Among 9 crystals of space group I-4m2, we looked for one with an effective hole mass of 0.8 mₑ, within 0.1 mₑ. The effective hole mass was calculated with PBEsol in VASP 6.6.1, candidate by candidate.

Earlier work had computed the minimum direct gap for all candidates. The values follow.

| candidate | minimum direct gap (eV) |
|---|---|
| Al3P2N | 0.8 |
| Zn2CdSe2S | 1.0 |
| Mg2ZnTe3 | 1.8 |
| TiBN2Cl | 1.4 |
| AlIn2AsP2 | 0.9 |
| ZrTiO4 | 2.5 |
| MgCd4Se5 | 0.8 |
| Ga5As4P | 0.7 |
| Ga2In3P5 | 0.9 |

Among crystals of space group I-4m2, a larger minimum direct gap had mostly gone with a larger effective hole mass in earlier results. We used this to choose.

The search began with Ga2In3P5, which gave 0.2 mₑ. Too low. The next candidate needed a larger minimum direct gap. Zn2CdSe2S had 1.0 eV and gave 0.2 mₑ. The result was below the target. We chose TiBN2Cl, whose minimum direct gap was larger at 1.4 eV. It gave 0.8 mₑ. This was the one. It met the target of 0.8 mₑ, and the search ended after three runs.